## On the thickness of a hydrogen-capped film with (110) faces required for a given band gap of SiC (zinc blende)

This section seeks the thickness of a hydrogen-capped film with (110) faces that brings the band gap of SiC (zinc blende) to 4.10 eV within 0.05 eV, using a series of GLLB-SC calculations in GPAW 26.7.0. The geometries were not optimised in this step, having previously been relaxed with PBE. The set of settings at which calculations were possible is limited to 4.6, 6.2, 7.7 and 9.3 Å.

Calculated at 7.7 Å, the value is 3.53 eV. This falls below the target. A second calculation, at 4.6 Å, is needed to determine the direction of change, and it gives 4.45 eV. The target falls between the values found at 4.6 Å and 7.7 Å. An intermediate setting, 6.2 Å, is chosen next and gives 4.13 eV. With this result inside the tolerance, the search is complete after three runs.